Candidates are taken from 11 crystals of four elements and calculated one by one with MACE 0.3.16 at the MACE-MPA-0 level, until one has a Debye temperature within 9.0 K of 343.8 K. Earlier calculations give the following volume per atom for each candidate.

```
candidate,volume per atom (Å³)
Th2PIO2 (P4mm),21.89
Li6BiSbO8 (P2),10.30
HfTiTaN3 (P-3m1),10.68
BaZr2SnO6 (Cmcm),15.36
RbLaAu4O8 (I-4),15.12
Zn3CdSe2S2 (Cmm2),23.38
HfTiNb2O8 (Cmm2),12.06
HfTaSiC (R3m),14.72
InSnPS6 (R3),21.27
NiAg2PtSi4 (Pm),17.13
TiCuRuW (P4mm),14.34
```

Among crystals of four elements, a larger volume per atom has mostly gone with a lower Debye temperature in earlier results, and the search uses this. The first candidate is Th2PIO2. Its Debye temperature is 237.1 K. The value is too low. NiAg2PtSi4, whose volume per atom is smaller at 17.13 Å³, is calculated next and gives 249.0 K. This is too low, so a crystal with a smaller volume per atom is next: TiCuRuW, with 14.34 Å³. It gives 338.2 K. This crystal fits the search, which ends after three runs.